Matching the Debye temperature to a target across crystals of space group R3 that contain selenium

Among 13 crystals of space group R3 that contain selenium, which reaches a Debye temperature of 258.44 K to within 5.00 K? MACE calculations with MACE-MPA-0, one candidate at a time, will tell. For every candidate, the volume per atom is already available from previous calculations and is listed below.

\begin{tabular}{lr}
\hline
candidate & volume per atom (Å³) \\
\hline
Sc2AlInSe6 & 24.0 \\
Rh3IrSb4Se4 & 20.4 \\
ScAl2InSe6 & 23.1 \\
Al3GaSe6 & 21.2 \\
RhIr3Sb4Se4 & 20.4 \\
Pd4Te7Se & 24.5 \\
ZnCd5Se4S2 & 27.7 \\
PdPt3Te3Se5 & 21.8 \\
Cr2AlSbSe6 & 24.2 \\
AlGaIn2Se6 & 23.9 \\
MnSnSe3 & 24.9 \\
Zn5CdSe4S2 & 23.5 \\
Pd4SeS7 & 17.8 \\
\hline
\end{tabular}

Among crystals of space group R3 that contain selenium, a larger volume per atom has mostly gone with a lower Debye temperature in earlier results, and the search uses this. The first candidate is Al3GaSe6, with a Debye temperature of 274.83 K. Above the target. Next is ScAl2InSe6, whose volume per atom is larger at 23.1 Å³, with a result of 258.13 K. It meets the target 258.44 K, and the search ends with this crystal.